## Computational screening of films with (11-20) faces by ionisation energy

Among 11 films with (11-20) faces, we search for one with an ionisation energy of 7.56 eV within 0.09 eV. Candidates are computed one by one using PBE0@PBE in GPAW 26.7.0. All structures had previously been relaxed at the PBEsol level.

As a starting point, the table below gives the band gap of each candidate from earlier calculations.

```
candidate          crystal structure                    film  band gap (eV)
MgCdTe2(11-20)                  P3m1                   9.2 Å          3.525
Mg3P2(11-20)                   P-3m1                   6.2 Å          1.988
CsRb2K3Br6(11-20)                  –  7 Å, Rb at the surface          5.736
AlInAs2(11-20)                   R3m                  10.4 Å          2.047
LiAlO2(11-20)                   R-3m                   8.4 Å          5.927
Ga3As2P(11-20)                  P3m1                   9.9 Å          2.078
Al2O3(11-20)                     R-3                   9.6 Å          6.233
GaInS3(11-20)                    R3c                  12.7 Å          3.158
AlBAs2(11-20)                    R3m                   5.5 Å          1.598
Ge3TeSeS(11-20)                 P3m1                   5.9 Å          1.591
ZnCdSeS(11-20)                  P3m1                   6.1 Å          3.834
```

For films with (11-20) faces, earlier results show that a larger band gap mostly goes with a higher ionisation energy. This trend guides the choice of the next candidate.

We begin with AlInAs2(11-20), obtaining 5.81 eV.

Next is MgCdTe2(11-20), whose band gap of 3.525 eV is larger. Its result is 6.48 eV.

From a straight line through the two latest points, the target lies near a band gap of 5.907 eV. We calculate LiAlO2(11-20), at 5.927 eV, and obtain 7.53 eV.

Matching the target of 7.56 eV, this crystal is the one sought, found after three runs.